**Searching over the biaxial strain in the (110) plane for a chosen mean nearest-neighbour distance of RuSi (P2_13)**

To find the biaxial strain in the (110) plane at which the mean nearest-neighbour distance of RuSi (P2_13) comes to 2.3972 Å (within 0.0003 Å), I ran PBE calculations in Quantum ESPRESSO. Settings other than -0.75, 0, +0.75 and +1.5 % could not be run, so only those values are covered.

The first run, at +1.5 %, gives 2.3979 Å. So far the result is too high, and stretching a crystal usually moves its atoms apart. That points to +0.75 %, and running it gave 2.3963 Å. Since +0.75 % and +1.5 % are adjacent settings and their results straddle 2.3972 Å without either landing within tolerance, there is nothing more to try. The nearest is +1.5 %, giving 2.3979 Å. Drawing a straight line between the two gives about +1.17 %.